Among 13 films that contain aluminium, we want the one whose ionisation energy lies within 0.1 eV of 7.3 eV. We calculate the ionisation energy for one candidate at a time with PBEsol, using Quantum ESPRESSO. For each candidate we already have the band gap from previous calculations, as listed here:

```
candidate	crystal structure	film	band gap (eV)
AlGa3O6(0001)	–	9 Å, Al at the surface	3.12
Al2O3(110)	C2/m	5.7 Å	3.92
InAlN2(010)	–	12 Å, In at the surface	0.98
AlGaInP3(010)	Imm2	7.9 Å	1.13
Al2B3P5(010)	Cm	5.1 Å	0.15
ScZnAlO4(11-20)	R3m	8.1 Å	2.50
AlIn4As5(100)	I-4m2	8.5 Å	0.92
Al5As3P2(100)	I-4m2	5.9 Å	0.23
AlGaCu2O4(001)	Pnnm	7.3 Å	1.01
AlGaAsN(11-20)	R3m	3.5 Å	2.20
AlAs(11-20)	wurtzite	18.0 Å	1.39
Sc2AlIn3N6(010)	–	10 Å, N at the surface	0.41
Al2Ga5N7(110)	–	11 Å, Al at the surface	1.65
```

We rely on a trend seen earlier for films that contain aluminium: where the band gap is larger, the ionisation energy is mostly higher as well. This helps decide which candidate comes next.

The first candidate is AlGa3O6(0001), and its ionisation energy comes out at 6.9 eV. The result falls short, so we pick Al2O3(110), with a larger band gap of 3.92 eV. Its result is 7.3 eV. This crystal meets the target of 7.3 eV within the tolerance, so it is the one we were looking for, found after two runs.